We want the strain along [001] under uniaxial stress that brings the volume per atom of Ge (diamond) to 24.11 Å³. A deviation of up to 0.01 Å³ is accepted. The runs use PET-OMat-S, in UPET. We can only run the calculations at 0, +0.5, +1 and +1.5 %.

A first calculation at 0 % gives 23.99 Å³. So far the value is too low. Since stretching a crystal usually gives it more volume, the search moves to +0.5 %. The result is 24.05 Å³.

From the last two runs, a linear estimate gives roughly +1.00 %. The closest setting we can use is +1 %. There the value is 24.10 Å³. This meets the target of 24.11 Å³. We stop here.